At what pressure is the volume per atom of Mn2SeS (P-6m2) equal to 12.25 Å³, within 0.10 Å³? PBEsol calculations in VASP give the answer. Calculations can be done at 0, 5, 10, 15 and 20 GPa and at no other setting.

The first run, at 10 GPa, gives 13.07 Å³.

So far the result is too high. Because pressure lowers the volume per atom, the search moves to 15 GPa, which gives 12.60 Å³.

By a straight line through the last two points, the target lies at about 18.7 GPa. 20 GPa is the nearest setting and gives 12.24 Å³.

Close enough to the target. Search finished after three runs.